The lattice parameter a of NaF (rock salt) is to be brought to 4.6341 Å, within 0.0700 Å. The required share of F replaced by Br is found by runs with PBEsol, done in VASP. The runs are limited to 0, 25, 50, 75 and 100 %.

At 50 %, a first value of 5.4796 Å is obtained. The value is too high. Which way to go cannot be told from one run. A second run at 25 % gives 5.1364 Å. Moving on in the same direction, 0 % is tried. It gives 4.6283 Å. This lies within the tolerance of the target. The search is finished after three runs.

The runs are collected in the table below. They are given in the order in which they were carried out.

```
share replaced (%),a (Å)
50,5.4796
25,5.1364
0,4.6283
```